This study searches 13 crystals with the Heusler structure for a net spin moment per atom of 1.275 μB within 0.040 μB. Each candidate is evaluated in turn with LDA as implemented in VASP 6.6.1. Previously computed values of the density of states near the Fermi level are collected for all candidates in the following table.

| candidate | DOS within 0.2 eV of the Fermi level (states/eV per atom) |
|---|---|
| Mn2AuPd | 0.74 |
| MnAlNi2 | 0.74 |
| CoAg2Sn | 1.03 |
| MnFe2Si | 1.03 |
| MnCo2Si | 0.42 |
| MnCrGa2 | 0.79 |
| MnCrAl2 | 0.72 |
| MnNi2Sn | 0.70 |
| MnCrGe2 | 0.84 |
| AlCo2Mo | 1.18 |
| MnGa2Co | 1.51 |
| MnCo2Ge | 0.39 |
| AlFe2Mo | 0.94 |

Earlier results for crystals with the Heusler structure indicate that those with a higher density of states near the Fermi level mostly have a smaller net spin moment per atom, and this trend guides the choice of candidates.

1. The initial calculation, for AlFe2Mo, returns a net spin moment per atom of 0.182 μB.
2. The result is below the target, so MnCo2Si, with a lower density of states near the Fermi level of 0.42 states/eV per atom, is calculated next and gives 1.245 μB.

The result agrees with 1.275 μB within the tolerance, so this crystal is the one sought.